### Search among crystals that contain silicon for a given minimum direct gap

Target: a minimum direct gap of 6.381 eV ± 0.200 eV. Candidates: 12 crystals that contain silicon. Method: PW91, GPAW, one candidate per run. The crystal structures had been relaxed beforehand with r2SCAN.

For each candidate the mean atomic mass is known in advance. The table gives these values.

```
candidate,mean atomic mass (u)
K2SiF6 (Fm-3m),24.5
Mg2In2CdSiO8 (Cm),39.1
SiO2 (P3_221),20.0
SiC (wurtzite),20.0
SiO2 (P4_12_12),20.0
SiC (P6_3mc),20.0
ZrSiC2 (P3m1),35.8
SiO2 (fluorite),20.0
Si5Ge6Sn (Pm),57.9
Si14GeC (P-4m2),29.9
ZnSiN2 (P3m1),30.4
Si14GeSn (P-4m2),36.5
```

Among crystals that contain silicon, earlier calculations indicate that a higher mean atomic mass usually goes with a smaller minimum direct gap, and the search is guided accordingly. The calculation of Si14GeC, as first candidate, yields 0.150 eV. This is too low, so a crystal with a lower mean atomic mass is taken next: SiO2 (P3_221), with 20.0 u. It gives 6.293 eV. This crystal meets the target of 6.381 eV, which concludes the search after two runs.